Which of these 9 crystals of space group P4/mmm has a density of 4.34 g/cm³, within 0.30 g/cm³? We calculate the density one candidate at a time with PBEsol in VASP.

For guidance we have the mean atomic mass of all candidates, as follows:

| candidate | mean atomic mass (u) |
|---|---|
| SmY | 119.63 |
| TaCo6Mo | 78.81 |
| Ca2TiGeO6 | 29.66 |
| TaVCo2 | 87.44 |
| Mn6NiIrN2 | 60.86 |
| Al2AsP | 39.96 |
| TiAl2Rh | 51.19 |
| NbVCN | 42.47 |
| ScTiCu2 | 54.98 |

Among crystals of space group P4/mmm, a higher mean atomic mass has mostly gone with a higher density in earlier results, so that is our guide here.

Our first calculation, for TaVCo2, gives 11.59 g/cm³. The value is too high, so we went for Ca2TiGeO6, which has a lower mean atomic mass of 29.66 u. It gives 4.51 g/cm³. With that, we have found the crystal we wanted, and no further candidates need checking.